To identify a crystal with a density of states near the Fermi level of 0.321 states/eV per atom (tolerance 0.010 states/eV per atom) among 9 crystals that contain palladium, candidates were calculated sequentially with PBE in CP2K. Values of mean nearest-neighbour distance for each candidate, from earlier calculations, are listed below.

| candidate | structure | mean nearest-neighbour distance (Å) |
|---|---|---|
| TaPd3 | I4/mmm | 2.78 |
| InAuPdBi | F-43m | 3.07 |
| NiPdSi4 | R-3m | 2.39 |
| Ti2Ni3PdSi2 | Pmm2 | 2.53 |
| CuPdPtSn | F-43m | 2.77 |
| PdPtSbP | P3m1 | 2.61 |
| Zn2AuPd | Heusler | 2.71 |
| PdSi | P4/nmm | 2.48 |
| NiPd3Ge4 | Pm | 2.48 |

Earlier results for crystals that contain palladium show that those with a larger mean nearest-neighbour distance mostly have a higher density of states near the Fermi level. This guides the choice of candidates.

TaPd3 is calculated first and gives 0.373 states/eV per atom. Above target. Next is Zn2AuPd, with a smaller mean nearest-neighbour distance (2.71 Å). Result: 0.325 states/eV per atom. With this result the target of 0.321 states/eV per atom is met. This is the crystal sought.